Target: a lattice parameter c of 6.97 Å for Ge6Te3Se2S (C2/m), within 0.01 Å. Setting varied: pressure. Method: r2SCAN in VASP. The data set covers 0, 0.5, 1 and 1.5 GPa and no other settings.

The first run, at 0 GPa, gives 7.03 Å. Because pressure usually shortens the lattice parameters, a value that is too high calls for a move to 1 GPa. The run with 1 GPa gives 6.99 Å. A linear estimate places the target at about 1.50 GPa. So the next run is at 1.5 GPa, which gives 6.97 Å. This matches the target of 6.97 Å within the tolerance. The search stops after three runs.

The following table gives every run in order.

```
pressure (GPa)  c (Å)
0                7.03
1                6.99
1.5              6.97
```